Target lattice parameter c of ZrHf2TiO8 (Pmm2) and the corresponding pressure

The aim is to establish, by MACE-MPA-0 calculations in MACE, the pressure at which the lattice parameter c of ZrHf2TiO8 (Pmm2) equals 5.21 Å to within 0.01 Å. Calculations can only be run at the following settings: 0, 1.5, 3 and 4.5 GPa.

The first run, at 3 GPa, gives 5.24 Å. With the current result too high, the search moves to 4.5 GPa, because pressure usually shortens the lattice parameters. The new value is 5.21 Å. The value falls within tolerance, which concludes the search after two runs.